Among 16 crystals of four elements, one is to be found whose band gap equals 2.57 eV within a tolerance of 0.10 eV. The candidates are calculated one after another, with PBEsol in GPAW.

The following values of the formation energy are available from earlier calculations.

| candidate | structure | formation energy (eV/atom) |
|---|---|---|
| TiNi2PdSi8 | Cmmm | -0.3266 |
| HfTi2CN2 | P3m1 | -1.5667 |
| YScTa2O8 | P1 | -3.2492 |
| ScFeBi2O6 | R3 | -1.8113 |
| KScZr2O6 | I-42m | -3.1276 |
| ZrHfV2O8 | P422 | -2.8931 |
| ZrHf2SiO8 | Cmm2 | -3.2031 |
| Ti6AlInC2 | Pmma | -0.6342 |
| LaLuAl2O6 | I-42m | -3.3132 |
| NbMnCo3Cu3 | P-4m2 | 0.0423 |
| CsYCdN2 | P-4m2 | -0.4148 |
| SiGe2PbO8 | P3m1 | -1.4703 |
| BaCaZr2O6 | Amm2 | -3.3162 |
| Cu4SiGeS6 | P1 | -0.4333 |
| InCu2AuSn2 | I4mm | -0.0401 |
| LaPt2SiGe | Pmm2 | -1.0631 |

Earlier results for crystals of four elements show that those with a higher formation energy mostly have a smaller band gap. This is used to guide the choice of the next candidate.

The first candidate chosen is Ti6AlInC2. Its band gap is calculated as 0.00 eV.

As the result is too low, ZrHfV2O8 is taken next, its formation energy of -2.8931 eV/atom being lower. The calculation gives 0.00 eV.

This is too low, so a crystal with a lower formation energy is taken next: BaCaZr2O6, whose formation energy is -3.3162 eV/atom. It gives 3.35 eV.

If the last two results are joined by a straight line, the target corresponds to a formation energy of roughly -3.2177 eV/atom. Among those not yet calculated, ZrHf2SiO8 (-3.2031 eV/atom) is nearest, and the result is 2.60 eV.

Since the target of 2.57 eV is met within the tolerance, this crystal is taken as the answer.